Sought: a crystal among 8 crystals that contain manganese with a maximum zone-centre phonon frequency without LO shift of 633 cm⁻¹, to within 10 cm⁻¹. Calculations use rigid-ion Morse in LAMMPS 22 Jul 2025, one candidate after another. Earlier calculations give the bulk modulus of each candidate, as listed below.

```json
[
  {"candidate": "ZrTiMn2O6 (R3)", "bulk modulus (GPa)": 139.27},
  {"candidate": "MnZn5O6 (P3m1)", "bulk modulus (GPa)": 136.89},
  {"candidate": "Mg4MnO5 (I4/mmm)", "bulk modulus (GPa)": 158.42},
  {"candidate": "MnZn5O6 (Cm)", "bulk modulus (GPa)": 136.88},
  {"candidate": "MnZnSn2O6 (R3)", "bulk modulus (GPa)": 138.99},
  {"candidate": "ZrMn2GeO6 (R3)", "bulk modulus (GPa)": 194.15},
  {"candidate": "MnSiO3 (R-3)", "bulk modulus (GPa)": 162.62},
  {"candidate": "MnZnO2 (Pmc2_1)", "bulk modulus (GPa)": 113.46}
]
```

Earlier results for crystals that contain manganese show that those with a higher bulk modulus mostly have a higher maximum zone-centre phonon frequency without LO shift, and this guides the choice.

Calculated first, ZrTiMn2O6 gives a maximum zone-centre phonon frequency without LO shift of 783 cm⁻¹. That is too high, so a crystal with a lower bulk modulus comes next: MnZnO2, with 113.46 GPa. It gives 621 cm⁻¹. Since the value is too low, MnZn5O6 (Cm) follows, with its higher bulk modulus of 136.88 GPa. The result is 658 cm⁻¹. The results and the rule behind the search point to a bulk modulus between 113.46 GPa and 136.88 GPa, and none of the untried candidates lies within that range. Of the crystals computed in three runs, MnZnO2 came closest, at 621 cm⁻¹.